At which share of Hf replaced by Sn does the mean nearest-neighbour distance of Hf3GeO8 (P-4m2) reach 1.860 Å, within 0.001 Å? Calculations with MACE-MPA-0 in MACE 0.3.16 answer this. Runs are possible only at the following settings: 0, 33.3, 66.7 and 100 %.

Starting at 100 % gives 1.854 Å.

The result of the first run, made at an end of the range, is too low. Only settings on one side are left, and 33.3 % comes next, giving 1.859 Å. This is within the tolerance. The search is complete after two runs.